Which thickness of a film with (110) faces gives CdS (zinc blende) the wanted electron affinity

Here is how I found the thickness of a film with (110) faces at which CdS (zinc blende) has an electron affinity of 3.45 eV, to within 0.03 eV. All runs were done with PBE0@PBE in GPAW 26.7.0. I should add that the structures used here had already been relaxed with PBEsol. Runs are possible only at 4.2, 6.2, 8.3 and 10.4 Å, so that is the set of settings to choose from.

The first run, at 8.3 Å, gave 3.69 eV.
The value was too high. A single run says nothing about the direction, so the second run went to 6.2 Å, where the result was 3.47 eV.
Since this lies within the tolerance, the search was complete after two runs.